### CdS (wurtzite): search over pressure for a target lattice parameter a

I want to find the pressure at which the lattice parameter a of CdS (wurtzite) reaches 4.13 Å, within 0.01 Å, using PBEsol calculations in VASP 6.6.1. Runs are possible at 0, 2, 4 and 6 GPa and at no other setting.

The first run, at 6 GPa, gives 4.02 Å. The current value is too low, and pressure usually shortens the lattice parameters. That points me to 2 GPa, which came out at 4.09 Å. Drawing a straight line through the last two points puts the target near −0.3 GPa. At 0 GPa, the nearest available, the result is 4.13 Å. Close enough to 4.13 Å. Search done.